The question here is which of 10 crystals of space group Cm has a volume per atom of 13.03 Å³, to within 0.40 Å³. I calculated the volume per atom of the candidates one after another with PBE+D3(BJ), using the unnamed plane-wave code. The following table lists the mean atomic mass, already known for every candidate.

<table>
<tr><th>candidate</th><th>mean atomic mass (u)</th></tr>
<tr><td>WMo3Se3S5</td><td>72.41</td></tr>
<tr><td>ZrHfTaSe6</td><td>102.72</td></tr>
<tr><td>Ga8Se7S</td><td>71.42</td></tr>
<tr><td>NbFeSe4</td><td>77.44</td></tr>
<tr><td>VW2Se2S4</td><td>78.31</td></tr>
<tr><td>VWMo2TeO7</td><td>55.52</td></tr>
<tr><td>In6Te2SeS3</td><td>93.27</td></tr>
<tr><td>Sb4Te3Se2S</td><td>105.98</td></tr>
<tr><td>BiSb3Te2Se3S</td><td>109.84</td></tr>
<tr><td>W2MoS6</td><td>72.89</td></tr>
</table>

I chose candidates using a trend seen in earlier results for crystals of space group Cm: those with a higher mean atomic mass mostly also have a larger volume per atom.

The search opened with BiSb3Te2Se3S, which yielded 28.47 Å³.

The result lies above the target, which calls for a lower mean atomic mass. I took VWMo2TeO7, at 55.52 u, and its calculation gave 13.15 Å³.

This agrees with 13.03 Å³ within the tolerance, so no further candidates needed to be examined.